Locating a crystal with a set ionisation energy among films that contain nitrogen

Calculations with revTPSS in VASP 6.6.1 are made for one candidate at a time to find which of 12 films that contain nitrogen has an ionisation energy of 6.0 eV to within 0.1 eV. The geometries were taken from a previous relaxation with PBEsol. The candidates and their band gaps, as obtained in earlier calculations, are listed here.

| candidate | crystal structure | film | band gap (eV) |
|---|---|---|---|
| In3AsPN(100) | Imm2 | 4.0 Å | 0.5 |
| YSc2InN4(100) | I-4m2 | 9.3 Å | 1.1 |
| Sc2GaN3(010) | Immm | 8.9 Å | 0.9 |
| Al2GaN3(010) | – | 14 Å, Al at the surface | 2.4 |
| NaSi2N3(110) | Cmc2_1 | 9.5 Å | 3.2 |
| KCSN(010) | Pbcm | 9.9 Å | 4.4 |
| Y2Sc2InN5(010) | Immm | 7.0 Å | 0.7 |
| Si2GeN4(010) | P2_1/m | 7.4 Å | 1.2 |
| InAlN2(110) | P4/mmm | 4.4 Å | 0.2 |
| InN(110) | zinc blende | 3.5 Å | 1.2 |
| AlN(10-10) | wurtzite | 10.8 Å | 2.8 |
| YAlN2(11-20) | R-3m | 9.6 Å | 1.4 |

Among films that contain nitrogen, a larger band gap has mostly gone with a higher ionisation energy in earlier results, and the search uses this to choose the next candidate.

Al2GaN3(010) is calculated first and gives 5.6 eV. This is too low, so a crystal with a larger band gap is next: AlN(10-10), with 2.8 eV. It gives 5.7 eV. A straight line through the two latest points meets the target near a band gap of 4.0 eV, so KCSN(010) (4.4 eV) is chosen. Result: 6.0 eV. This is the crystal that was looked for, and the search ends.